The task is to pick out, from 12 crystals with the spinel structure, a crystal whose elastic constant C11 is 102.71 GPa within 2.00 GPa. Each candidate is calculated in turn with PET-OMAD-S, using UPET. The table below lists the mean nearest-neighbour distance for each candidate, taken from earlier calculations.

| candidate | mean nearest-neighbour distance (Å) |
|---|---|
| HgAl2Se4 | 2.5728 |
| MgSc2S4 | 2.4734 |
| Al2CdSe4 | 2.5704 |
| CaY2Se4 | 2.7993 |
| Rb2MoO4 | 2.0833 |
| Y2MgSe4 | 2.6592 |
| Sc2ZnS4 | 2.3952 |
| CaCo2Se4 | 2.4491 |
| Li2MoO4 | 1.8746 |
| Zr2CuSe4 | 2.4436 |
| Y2ZnSe4 | 2.5765 |
| ZnAl2Se4 | 2.4749 |

Among crystals with the spinel structure, a larger mean nearest-neighbour distance has mostly gone with a lower elastic constant C11 in earlier results. That helped decide which candidate to try.

Starting with Al2CdSe4, the result was 86.23 GPa.

Since the result is below the target, I moved to a smaller mean nearest-neighbour distance and took Sc2ZnS4 (2.3952 Å), which gave 115.56 GPa.

A straight line through the last two results puts the target at a mean nearest-neighbour distance of about 2.4720 Å. Of the candidates left, MgSc2S4 comes nearest, at 2.4734 Å, and it gave 89.84 GPa.

The linear estimate from the last two results is a mean nearest-neighbour distance of about 2.4343 Å. The remaining candidate nearest to that is Zr2CuSe4, at 2.4436 Å, and it gave 108.63 GPa.

The result lies above the target. The next candidate was CaCo2Se4, with a larger mean nearest-neighbour distance of 2.4491 Å, and it gave 99.39 GPa.

After five runs, the search has come up empty. Going by the results so far and the rule we used to steer it, the crystal we want should have a mean nearest-neighbour distance between 2.4436 Å and 2.4491 Å, but none of the remaining candidates falls in that range. The closest we got was CaCo2Se4, at 99.39 GPa.